The question here is at which biaxial strain in the (001) plane the density of Si3GeO8 (Pmmm) reaches 4.52 g/cm³, within 0.01 g/cm³. We answer it with rigid-ion Morse calculations in LAMMPS 22 Jul 2025. The available settings are limited to 0, +0.8, +1.6 and +2.4 %.

Our first try is at 0 %, which gives 4.58 g/cm³. Our current value is too high, and stretching a crystal usually lowers its density. The search therefore moves to +1.6 %, which gives 4.48 g/cm³. From a straight line through the previous two runs, the estimate is about +0.96 %. The next run is at +0.8 %, as near to it as we can get, giving 4.53 g/cm³. That is within the tolerance, so the search ends here.